### Finding the biaxial strain in the (0001) plane at which Al2InN3 (P3m1) reaches the wanted volume per atom

My goal was a volume per atom of 12.34 Å³ for Al2InN3 (P3m1), within 0.06 Å³, by adjusting the biaxial strain in the (0001) plane. I did the calculations in ABINIT at the PBEsol level. Any run I do has to be at one of -3, -1.5, 0, +1.5 and +3 %, as no other settings are possible.

I began with 0 %, which gave 12.10 Å³. The last result was too low, and since stretching a crystal usually gives it more volume, +3 % was the sensible next setting. That run gave 12.66 Å³.

A linear estimate from the two latest runs gives about +1.3 %. The nearest available setting is +1.5 %, and there the result was 12.38 Å³. This meets the target of 12.34 Å³ within the tolerance, and I ended the search after three runs.